Of 12 films that contain phosphorus, I want the one whose electron affinity is 3.456 eV, within 0.050 eV. Calculations with HSE06@PBE in GPAW are done for one candidate at a time. Structural relaxation was done beforehand with PBEsol. Below, the candidates are listed with their band gap, taken from earlier calculations.

```json
[
  {"candidate": "Na3PTeS3(001)", "crystal structure": "–", "film": "14 Å, Te at the surface", "band gap (eV)": 2.57},
  {"candidate": "Al2Ga3AsP4(010)", "crystal structure": "Cm", "film": "3.9 Å", "band gap (eV)": 2.67},
  {"candidate": "AlGa2P3(100)", "crystal structure": "I-4m2", "film": "7.7 Å", "band gap (eV)": 2.00},
  {"candidate": "In3AsP2(11-20)", "crystal structure": "P3m1", "film": "4.2 Å", "band gap (eV)": 2.30},
  {"candidate": "Al6SbAs3P2(10-10)", "crystal structure": "P31m", "film": "18.1 Å", "band gap (eV)": 2.10},
  {"candidate": "Al3Ga2AsP4(010)", "crystal structure": "Cm", "film": "5.8 Å", "band gap (eV)": 1.06},
  {"candidate": "Sr2InPO6(110)", "crystal structure": "Fm-3m", "film": "8.2 Å", "band gap (eV)": 1.73},
  {"candidate": "Al2GaInP4(11-20)", "crystal structure": "P3m1", "film": "7.8 Å", "band gap (eV)": 2.55},
  {"candidate": "AlGaIn2P4(010)", "crystal structure": "Cm", "film": "6.0 Å", "band gap (eV)": 1.78},
  {"candidate": "Ga2AsP(11-20)", "crystal structure": "R3m", "film": "5.9 Å", "band gap (eV)": 0.85},
  {"candidate": "Al2Ga2P2NCl3(100)", "crystal structure": "–", "film": "10 Å, N at the surface", "band gap (eV)": 3.03},
  {"candidate": "Mg2Be4P3N(010)", "crystal structure": "Cm", "film": "3.5 Å", "band gap (eV)": 3.17}
]
```

For films that contain phosphorus, earlier results suggest that a larger band gap mostly goes with a smaller electron affinity, and the choice of candidates follows this.

First candidate: Al3Ga2AsP4(010), with an electron affinity of 4.886 eV. Since the value is too high, a larger band gap is needed. Na3PTeS3(001) has 2.57 eV and gives 3.576 eV. The last two results, on a straight line, call for a band gap near 2.71 eV. Al2Ga3AsP4(010) comes closest with 2.67 eV and gives 3.449 eV. The search is complete after three runs, since this crystal is the one that was looked for.